Calculations with PET-OMat-S in UPET 0.3.1 are used to find the share of In replaced by Pb at which the distance to the site's neighbours of InN (wurtzite) equals 2.242 Å within 0.006 Å. Runs are restricted to 0, 5.56, 12.5 and 25 %, and the search is confined to these settings.

First, 12.5 %: the run gives 2.292 Å. That is too high, and one run does not show which way to go, so a second run follows at 0 %. It gives 2.186 Å.

A linear estimate puts the target at roughly 6.6 %, so the next run is at 5.56 %, the closest setting. It gives 2.242 Å. Since the result is within the tolerance, the search ends.

The following table gathers these runs in the order in which they were made.

```
share replaced (%)  mean distance to neighbours (Å)
12.5                                          2.292
0                                             2.186
5.56                                          2.242
```